At what pressure does the minimum direct gap of Ba3Ti2SnO9 (P4/mmm) reach 1.986 eV, within 0.005 eV? We answer this with AM05 calculations in VASP. The geometries were taken from a preceding relaxation with PBE. Runs are limited to 0, 4, 8 and 16 GPa, and no intermediate settings are available.

Starting at 0 GPa, we obtain 1.887 eV. At the extreme setting used first, the value was too low. Settings on one side are therefore the only ones left, and 4 GPa was tried next. It gave 1.919 eV.

The last two results define a straight line that meets the target at about 12.4 GPa. At 16 GPa, the nearest setting available, the value is 1.985 eV. The target value is thus reached within the tolerance, and the search ends at this point.